### Targeting a given minimum direct gap within crystals of space group Pmm2

The question is which of 10 crystals of space group Pmm2 has a minimum direct gap of 1.27 eV, within 0.08 eV. The minimum direct gap is calculated with vdW-DF-cx in SIESTA, one candidate at a time.

Values of the volume per atom, known from earlier calculations, are given for each candidate in the table below.

```
candidate   volume per atom (Å³)
HfSnPb2O6                  14.19
Zn4TeSe2S                  23.14
CuAuIBr                    28.71
TiCdCl2O2                  18.25
ZrSn2Pb3O9                 14.30
Ca3ZnO4                    15.11
CuAuICl                    26.86
TiSnPb2O6                  13.44
TiZnCl2O2                  16.82
CdHgPBr                    29.31
```

For crystals of space group Pmm2, earlier results link a larger volume per atom with a smaller minimum direct gap in most cases, which indicates where to look next.

Calculation starts with TiCdCl2O2, whose minimum direct gap comes out at 2.12 eV. The next candidate, CuAuICl, has a larger volume per atom of 26.86 Å³, chosen because the last result was too high. Its result is 0.20 eV. Joining the last two points by a straight line gives about 22.06 Å³ as the volume per atom for the target. Among those left, Zn4TeSe2S at 23.14 Å³ is nearest, with a result of 1.22 eV. This crystal meets the target of 1.27 eV, so the search ends after three runs.